What strain along [11-20] under uniaxial stress gives K4CdP2 (R-3m) the uniaxial stress we want?

The aim is to find the strain along [11-20] under uniaxial stress that gives K4CdP2 (R-3m) a uniaxial stress of −0.227 GPa, within 0.040 GPa. This is worked out with a series of calculations using PBEsol in CP2K 2026.2. The possible settings are -1.6, -0.8, +0.8 and +1.6 %. Runs at other values are not an option.

The search opens at +0.8 %, with a result of 0.198 GPa.

With the current value too high, we can use a simple physical fact. More stretching needs more tensile stress. Following this, the search moves to −1.6 % and obtains −0.408 GPa.

On a straight line through the last two points, the target sits at about −0.88 %. The closest setting available is −0.8 %, with a result of −0.202 GPa.

With this result inside the tolerance, the search is complete after three runs.